Runs with PBEsol in the unnamed code determine at which uniaxial strain along x the pressure of AlN (wurtzite) comes to 1.31 GPa, within 0.30 GPa. The available settings are limited to -3, -2.4, -1.8, -1.2 and −0.6 %.

We start at −1.8 % and obtain 3.88 GPa. The result so far is too high. The search continues on the side indicated by the fact that stretching a crystal lowers the pressure in it, with −1.2 % giving 2.56 GPa. The last two runs, joined by a straight line, point to about −0.63 %. The nearest setting, −0.6 %, gives 1.27 GPa. With the target of 1.31 GPa met within tolerance, no further run is needed. The search took three runs.